# Controlling the band gap of SiO2 (rutile) with the biaxial strain in the (001) plane

The task is to find the biaxial strain in the (001) plane that gives SiO2 (rutile) a band gap of 5.184 eV within 0.020 eV. Each run is a PBEsol calculation in FLEUR MaX-R8.1. Only -0.8, 0, +0.8 and +1.6 % are available as settings for the runs.

The first run, at -0.8 %, gives 5.460 eV.

The first result, taken at the outermost setting, exceeded the target. The search can only move one way from there, so +0.8 % followed, giving 5.192 eV.

With this result inside the tolerance, the search is complete after two runs.